Which of these 12 crystals of four elements has an effective electron mass of 0.762 mₑ, within 0.030 mₑ? I calculated the effective electron mass with PBE in Quantum ESPRESSO 7.5, one candidate at a time. The minimum direct gap of each candidate is already known from earlier calculations, and I list it in the table below.

| candidate | structure | minimum direct gap (eV) |
|---|---|---|
| CsRbGeF6 | F-43m | 6.0 |
| Al2In4As3P3 | P3m1 | 0.4 |
| CsSnI2Cl | Pmmm | 1.8 |
| Ba2TaBiO6 | Fm-3m | 2.7 |
| GaInCdO4 | Imma | 1.0 |
| Zn7Te2Se2S3 | Imm2 | 0.9 |
| SrCaZr2O6 | Imm2 | 3.7 |
| Pb2SbPO6 | Fm-3m | 2.2 |
| Ga3In3WO12 | R3 | 2.2 |
| NaLiIr2O4 | P2/m | 1.4 |
| BeCd2HgTe4 | Pm | 0.6 |
| MgCd2TeSe2 | P3m1 | 0.7 |

For crystals of four elements, earlier results point to a pattern: a larger minimum direct gap usually comes with a larger effective electron mass. That is what I went by here.

First candidate: Pb2SbPO6, with 0.339 mₑ. That is too low, so next is a crystal with a larger minimum direct gap: SrCaZr2O6, with 3.7 eV. It gives 0.745 mₑ. This is the crystal I was looking for, so the search ends here.